At which biaxial strain in the (0001) plane does the in-plane stress of TaN (WC type) come to -22.47 GPa, within 2.00 GPa? We answered this with PBEsol calculations in the unnamed code. Only -2.4, -1.2, +1.2 and +2.4 % are available as settings for the runs.

The run at +2.4 % gives 18.09 GPa. The current result is too high. Because more stretching needs more tensile stress, the search moved to +1.2 %, which gave 9.50 GPa. From a straight line through the last two results, the target lies at about -3.3 %. At -2.4 %, the closest setting, the value is -21.90 GPa. This is within the tolerance, and the search ends.